Among 12 crystals with the antifluorite structure, the search looks for one with a band gap of 2.58 eV (within 0.04 eV). Each candidate is calculated separately with HSE06@PBE in GPAW. All crystal structures in this set come from an earlier relaxation with PBE.

The search uses the mean atomic mass of each candidate, already known and given in this table.

```json
[
  {"candidate": "Li2Se", "mean atomic mass (u)": 31},
  {"candidate": "Li2Te", "mean atomic mass (u)": 47},
  {"candidate": "Rb2Se", "mean atomic mass (u)": 83},
  {"candidate": "Na2Se", "mean atomic mass (u)": 42},
  {"candidate": "K2Se", "mean atomic mass (u)": 52},
  {"candidate": "K2Te", "mean atomic mass (u)": 69},
  {"candidate": "K2S", "mean atomic mass (u)": 37},
  {"candidate": "Li2S", "mean atomic mass (u)": 15},
  {"candidate": "Rb2S", "mean atomic mass (u)": 68},
  {"candidate": "Na2O", "mean atomic mass (u)": 21},
  {"candidate": "Na2S", "mean atomic mass (u)": 26},
  {"candidate": "Na2Te", "mean atomic mass (u)": 58}
]
```

Within crystals with the antifluorite structure, previous results show an opposite trend between the two properties: as the mean atomic mass increases, the band gap mostly decreases. The next candidate is chosen with this in mind. The first candidate is Na2Te, and its band gap comes out as 2.74 eV. The last result is too high, so a crystal with a higher mean atomic mass is next: Rb2S, whose mean atomic mass is 68 u. It gives 2.89 eV. Against the rule of thumb, the result moved away from the target with Rb2S. The mean atomic mass does not account for everything, so the search goes on. To bring the result down, the search picks a crystal with a higher mean atomic mass: Rb2Se (83 u). It gives 2.60 eV. With this result the search is complete. It took three runs in total.